# Which of the crystals that contain cadmium has the wanted density

The aim is to identify, among 10 crystals that contain cadmium, a crystal with a density of 3.784 g/cm³ within 0.100 g/cm³, calculating the density of one candidate after another with PET-MAD-S 1.6 in UPET 0.3.1.

Already known for all of them, the mean atomic mass is shown in the following table.

```
candidate,mean atomic mass (u)
CaCdAsCl (P-6m2),66
ZnCd5TeSe5 (Cm),96
CdAg2SnSe2S2 (Fmm2),84
CdHgTeS (R3m),118
MgCdS2 (P-4m2),50
RbKY2Cd2As4 (Cm),83
MgCd2Te2S (Imm2),89
LiCdPd2 (Heusler),83
Rb4Cd2CS2 (P4/mmm),71
Cd2AsI (R-3m),107
```

Earlier results for crystals that contain cadmium point to a tendency for the density to be higher when the mean atomic mass is higher, and the search makes use of this. The calculation for RbKY2Cd2As4, the first candidate, yields a density of 5.044 g/cm³. That is too high, so a crystal with a lower mean atomic mass is chosen next: CaCdAsCl, whose mean atomic mass is 66 u. It gives 3.825 g/cm³. The result lies within the allowed deviation from the target, and this crystal ends the search.